## Which of the films with (001) faces that contain oxygen has the wanted work function

The task is to find, among 12 films with (001) faces that contain oxygen, a crystal with a work function of 2.40 eV, to within 0.10 eV. Each candidate is calculated separately with PBEsol in Quantum ESPRESSO.

We start from values found in earlier calculations. The following table gives the mean nearest-neighbour distance for each candidate.

| candidate | crystal structure | film | mean nearest-neighbour distance (Å) |
|---|---|---|---|
| CrO2(001) | P4_2/mnm | 7.2 Å | 1.775 |
| Mg5Mn2Zn3O10(001) | – | 11 Å, Mn at the surface | 2.104 |
| MnCo2O3(001) | – | 12 Å, Mn at the surface | 2.082 |
| Sr2CrO4(001) | I4/mmm | 12.6 Å | 2.087 |
| NbO2(001) | C2/m | 6.3 Å | 1.937 |
| LaTiO3(001) | Pnma | 11.0 Å | 2.043 |
| IrO2(001) | rutile | 9.5 Å | 1.923 |
| VO2(001) | rutile | 5.6 Å | 1.773 |
| MgFe2O3(001) | I4/mmm | 19.3 Å | 2.082 |
| Sr2CuO4(001) | I4/mmm | 12.2 Å | 2.080 |
| Ba2PdO3(001) | Immm | 19.8 Å | 2.245 |
| Ag2AuO6(001) | – | 7 Å, Ag at the surface | 2.076 |

Earlier results for films with (001) faces that contain oxygen show that those with a larger mean nearest-neighbour distance mostly have a smaller work function. We use this to guide the choice.

We start the search with Ag2AuO6(001) and obtain 6.58 eV.

That is too high, so next we pick a crystal with a larger mean nearest-neighbour distance: Mg5Mn2Zn3O10(001), at 2.104 Å. It gives 2.38 eV.

That value is near enough to the target, and we stop here with this crystal.